Which pressure brings the lattice parameter a of Al6CuPt (P4/mmm) to 3.81 Å, within 0.01 Å, was established by successive EAM calculations with LAMMPS 22 Jul 2025. Only the settings 0, 3, 6 and 12 GPa can be examined, as the runs are restricted to these values.

The search begins at 0 GPa, where the value is 3.92 Å.
Because pressure usually shortens the lattice parameters, a result that is too high points to the side of the range where 3 GPa lies, and the run at that setting gave 3.89 Å.
A linear estimate based on the two most recent runs places the target near 11.0 GPa, so the next calculation is made at 12 GPa, the closest available setting. It yields 3.81 Å.
That result falls within the tolerance, which brought the search to an end.